Reaching a wanted volume per atom in Al2PN (P3m1) by adjusting the biaxial strain in the (0001) plane

The question for Al2PN (P3m1) is this: at which biaxial strain in the (0001) plane does its volume per atom come to 14.818 Å³, within 0.050 Å³? Calculations with PBEsol in VASP 6.6.1 will tell us. In answering this, we are restricted to the settings at which a run can be made, namely -2.4, -1.2, 0, +1.2 and +2.4 %.

The first run, at -1.2 %, gives 14.715 Å³.

To correct a value that is too low, we use the fact that stretching a crystal usually gives it more volume. It points to 0 % as the next setting, for which we find 14.943 Å³. The search ends without a setting that hits the target. The results for the neighbouring settings -1.2 % and 0 % bracket 14.818 Å³, but neither lies within the tolerance. Interpolating linearly between them, the target would be reached at about -0.7 %, while the closest actual result is that of -1.2 %, 14.715 Å³.